The question here is simple: which biaxial strain in the (001) plane gives Ni6Pd2SiGe7 (Pm) a density of 8.34 g/cm³, to within 0.01 g/cm³? We answer it step by step with PBEsol calculations in GPAW 26.7.0. Each calculation has to use one of the settings listed here: -1, -0.5, 0, +0.5 and +1 %.

Starting at 0 %, we obtain 8.37 g/cm³. At the moment the value is too high. It helps to recall that stretching a crystal usually lowers its density. Following this, we choose +0.5 %, and the result is 8.33 g/cm³. This lies within the tolerance, so the search is finished after two runs. For the record, interpolation between the runs puts exactly 8.34 g/cm³ at about +0.375 %.